Using UPET 0.3.1 at the PET-OMat-S level, we looked for a crystal among 11 crystals that contain tellurium whose longitudinal speed of sound is 4.6 km/s, within 0.1 km/s, one calculation at a time. The table gives the mean nearest-neighbour distance of each candidate, taken from earlier calculations.

```
candidate           mean nearest-neighbour distance (Å)
CdPbTeSe (R3m)                                     3.01
Be6Te5Se (Cm)                                      2.37
Mg3Zn5Cd2Te10 (Pm)                                 2.73
Zn2TeS (R3m)                                       2.44
MgZnTeSe (R3m)                                     2.57
Zn4TeSe3 (P-43m)                                   2.52
Li2FeTe2 (P-4m2)                                   2.73
Ge3TeSeS (P3m1)                                    2.69
MgHgTeSe (R3m)                                     2.72
CdHgTeS (P3m1)                                     2.65
MgHg4Te2Se3 (R3m)                                  2.73
```

For crystals that contain tellurium, earlier results show that a larger mean nearest-neighbour distance mostly goes with a lower longitudinal speed of sound. The choice of candidate follows this.

The search starts with Zn4TeSe3, giving 4.1 km/s. Since the value falls short, we chose Be6Te5Se, with a smaller mean nearest-neighbour distance of 2.37 Å, and obtained 4.8 km/s. From the last two runs, a linear estimate points to a mean nearest-neighbour distance of about 2.41 Å. Zn2TeS, with 2.44 Å, is closest among the rest and yields 4.1 km/s. The closest result was 4.8 km/s, obtained for Be6Te5Se. That is not close enough, as the results and the guiding rule indicate a mean nearest-neighbour distance between 2.37 Å and 2.44 Å, and no candidate left untried lies in that range. The search therefore closes without a result.